At which strain along [010] under uniaxial stress does the band gap of GaIn5P6 (Pm) reach 0.495 eV, within 0.010 eV? This is answered here by calculations with LDA in VASP. The data set covers the settings -4.5, -3, -1.5 and 0 % and no others.

A first calculation at -4.5 % yields 0.413 eV. Run one used an extreme setting and fell short of the target. With only one direction left to try, -3 % came next and gave 0.501 eV. This meets the target within the tolerance, and the search stops after two runs. Exactly 0.495 eV would lie at about -3.10 %, according to an interpolation between the runs.